**Searching crystals of space group P-3m1 for a chosen density**

Which of these 11 crystals of space group P-3m1 reaches a density of 11.614 g/cm³? A miss of up to 0.300 g/cm³ is allowed. We compute the density of one candidate after another, using PET-OMat-S in UPET 0.3.1. The mean atomic mass is already known for every candidate. It is listed below.

\begin{tabular}{lr}
\hline
candidate & mean atomic mass (u) \\
\hline
BaSrSi4 & 56.2 \\
ZrTa2C3 & 81.5 \\
TiCuS2 & 43.9 \\
ZrNb2N3 & 53.2 \\
Ti3TaN4 & 47.6 \\
SrCaMg2H8 & 15.4 \\
CrWN2 & 66.0 \\
HfNb2CN2 & 67.4 \\
LuSc2N3 & 51.2 \\
Al6Co2AgIr3 & 80.4 \\
Nb2SiN3 & 42.7 \\
\hline
\end{tabular}

Earlier work on crystals of space group P-3m1 helps here. In those crystals, the density mostly rises as the mean atomic mass rises. So we pick candidates accordingly.

Our first choice is HfNb2CN2. The calculation gives 9.746 g/cm³. The result is below the target. We move to Al6Co2AgIr3, with a higher mean atomic mass of 80.4 u. Its result is 9.856 g/cm³. Too low. The next candidate should have a higher mean atomic mass. We take ZrTa2C3 (81.5 u), which gives 11.511 g/cm³. This is the crystal we were looking for.